Here the task is to tune the share of W replaced by Mo until the density of YTaW4 (F-43m) is 9.615 g/cm³, within 0.300 g/cm³. The runs are done with PBE in SIESTA. You can only run the calculation at the following settings: 0, 25, 50, 75 and 100 %.

We start at 50 % and get 12.320 g/cm³. The value lies above the target, and one run alone does not show the direction. So we also calculate at 75 % and get 11.064 g/cm³. The direction was right, the step too small. At 100 %, further along, the result is 9.795 g/cm³. That meets the target of 9.615 g/cm³ within the tolerance, and the search ends.